A search over biaxial strain in the (100) plane for a chosen density of W2Mo2SeS7 (Cm)

For W2Mo2SeS7 (Cm), the question was at which biaxial strain in the (100) plane its density would equal 6.60 g/cm³, to within 0.02 g/cm³. Runs with GFN1-xTB in tblite were made to answer it. Runs could be performed only at 0, +1, +2 and +3 %.

A first run was made at 0 % and gave 6.82 g/cm³.

The value so far was too high. Since stretching a crystal usually lowers its density, the next run used +1 %, which gave 6.70 g/cm³.

A linear estimate from the last two runs put the target at about +1.8 %, so the next run was made at the nearest available setting, +2 %. It gave 6.59 g/cm³.

The search was therefore finished, having reached 6.60 g/cm³ within the tolerance.